Which of the crystals that contain gallium meets a target shear modulus

To find a shear modulus of 18.9 GPa, within 2.0 GPa, among 15 crystals that contain gallium, we evaluate the candidates one at a time with SevenNet-0 in SevenNet. Earlier calculations supply the formation energy for all candidates, and the table below lists them.

```
candidate      structure  formation energy (eV/atom)
Sc2GaInO6             R3                       −2.62
Ga2Pt8Te          P4/mmm                       −0.34
Ba2LiGaO4         P4/mmm                       −2.14
AlGaSbP             Pmm2                       −0.29
LuGaIn2           P4/mmm                       −0.38
GaIn4Sb3As2           Cm                       −0.16
AlGaW2S8              Cm                       −0.58
Li2AlGaO4           C2/m                       −2.37
Ga2FePt           P4/mmm                       −0.37
Sc2AlGa4InO12         P1                       −2.37
Sc2GaSbTe5Se          Pm                       −0.78
GaIn6N7              R3m                        0.00
AlGa5As6              Cm                       −0.38
Nb2GaInO8             P2                       −2.23
GaCuSn2O6             R3                       −1.41
```

The search draws on a trend among crystals that contain gallium: in earlier results, those with a higher formation energy mostly show a lower shear modulus. First in line is Nb2GaInO8, with a calculated shear modulus of 53.7 GPa. Too high, so we pick a crystal with a higher formation energy. The choice is AlGaW2S8, at −0.58 eV/atom, which gives 30.2 GPa. Since the value is too high, the search moves to GaIn4Sb3As2, whose formation energy is higher at −0.16 eV/atom. Its result is 13.8 GPa. A straight line through the last two results puts the target at a formation energy of about −0.29 eV/atom. Of the candidates left, AlGaSbP comes nearest with −0.29 eV/atom, and it gives 21.6 GPa. No untried candidate has a formation energy between −0.29 eV/atom and −0.16 eV/atom, the range in which the results so far and the guiding rule place the wanted crystal. The search therefore ends here, after four runs. It comes closest to the target of 18.9 GPa with AlGaSbP, at 21.6 GPa.